From a set of 9 crystals of space group Pmmm that contain nickel, a crystal with a degree of spin polarisation near the Fermi level of 8 %, within 2 %, is to be found. For this, r2SCAN calculations in VASP 6.6.1 are carried out on one candidate after another. The geometries were not optimized with the present method. They had been relaxed with PBE in advance. The table below gives the known mean atomic mass of every candidate.

```
candidate	mean atomic mass (u)
Co2NiIr	92
CoNiPt2	127
MgMn2Al4Ni	38
Mn2ZnAl4Ni	43
Mn2Al4NiAg	48
Mn2Al4GaNi	43
LiFeNiPt	79
MnCoNiPt	92
MnCoNiPd	70
```

Earlier results show a trend for crystals of space group Pmmm that contain nickel: those with a higher mean atomic mass mostly have a higher degree of spin polarisation near the Fermi level. Candidates are chosen with this in mind.

For Co2NiIr, the first candidate, the result is 52 %. Since the value exceeds the target, the next candidate should have a lower mean atomic mass. The calculation for Mn2ZnAl4Ni, whose mean atomic mass is 43 u, gives 9 %. The result matches the target of 8 % within the tolerance, so this crystal is the one sought, found after two runs.